At which pressure does Ag2Ge2O3 (R-3m) have a minimum direct gap of 2.325 eV, within 0.006 eV? We answer this question with HSE06@PBE calculations in GPAW. We first relax all structures with PBEsol and then carry out the calculations on them. We can only run the calculations at 0, 1.5, 3, 4.5 and 6 GPa.

The search starts at 1.5 GPa, where the result is 2.287 eV. This is too low, and one run does not show which way to move, so we make a second run at 3 GPa. It gives 2.314 eV.

The last change helps but falls short, so the next run goes further, to 4.5 GPa. It yields 2.343 eV. The search ends here without a setting that works. Between 3 GPa and 4.5 GPa the result crosses 2.325 eV, but both values fall outside the tolerance. Of the two, 3 GPa comes closest with 2.314 eV. A straight line between them hits the target at roughly 3.6 GPa.

To keep track of the steps, the table below sets out every run in the order in which it happens.

<table>
<tr><th>pressure (GPa)</th><th>minimum direct gap (eV)</th></tr>
<tr><td>1.5</td><td>2.287</td></tr>
<tr><td>3</td><td>2.314</td></tr>
<tr><td>4.5</td><td>2.343</td></tr>
</table>